Search over biaxial strain in the (001) plane for a target volume per atom in CuAg2Sn (Pmm2)

Goal: find the biaxial strain in the (001) plane at which the volume per atom of CuAg2Sn (Pmm2) reaches 18.09 Å³, within 0.03 Å³. Calculations with PBE in VASP are used to answer this. Runs can be done at -2, -1, 0, +1 and +2 % only.

First run at +2 %: 18.23 Å³.

Result too high at this point. It is known that stretching a crystal usually gives it more volume. Following that, +1 % was tried and gave 18.07 Å³. The result at +1 %, 18.07 Å³, lies within the tolerance, so the search stops here after two runs.